# Finding the biaxial strain in the (10-10) plane at which CdTe (wurtzite) reaches a given band gap

Using PBEsol in CP2K, we search for the biaxial strain in the (10-10) plane at which the band gap of CdTe (wurtzite) lies within 0.01 eV of 0.47 eV. We are restricted to the settings -1.6, -0.8, 0, +0.8 and +1.6 %, and no other runs can be performed.

Starting at 0 %, we find 0.61 eV. This is too high, and a single run does not tell us which way to go, so we make a second run at +0.8 %. It gives 0.54 eV. A linear estimate from the last two points puts the target at roughly +1.60 %, so the next run is at +1.6 %, the nearest setting we can use. It yields 0.47 eV. The result lies within the tolerance, and the search for 0.47 eV is complete after three runs.